### Finding the biaxial strain in the (110) plane that gives Zr3HfO8 (I-42m) a desired minimum direct gap

Using the unnamed code with r2SCAN, we looked for the biaxial strain in the (110) plane at which Zr3HfO8 (I-42m) attains a minimum direct gap of 4.767 eV, accepting results within 0.006 eV. The geometries used throughout were relaxed beforehand with PBEsol, a different method from the one used for the properties. Runs are available at -1.5, -0.75, 0, +0.75 and +1.5 % and at no other settings.

The first run, at 0 %, gives 4.735 eV. This is too low. We needed a second point to see which direction helps and chose -0.75 %, which gives 4.700 eV. Following a straight line through the two most recent runs, we expect the target around +0.69 %. At +0.75 %, the nearest available setting, we obtain 4.771 eV. This meets the target of 4.767 eV within the tolerance, which concludes the search.

We list the complete sequence of runs below, from first to last.

| strain (%) | minimum direct gap (eV) |
|---|---|
| 0 | 4.735 |
| -0.75 | 4.700 |
| 0.75 | 4.771 |